Target: change in volume per atom of AlB3As2N6 (P3m1) at -4.74 % ± 0.40 %. Variable: pressure. Method PBE+D3(BJ), program VASP 6.6.1. Runs are available only at 2, 4, 6 and 8 GPa.

The first calculation, at 4 GPa, gives -7.69 %. Too low. One run does not show the direction, so a second run at 6 GPa: -10.07 %. A line through the last two results gives about 1.5 GPa. Nearest setting is 2 GPa, result -4.62 %. That meets the tolerance. No further runs needed.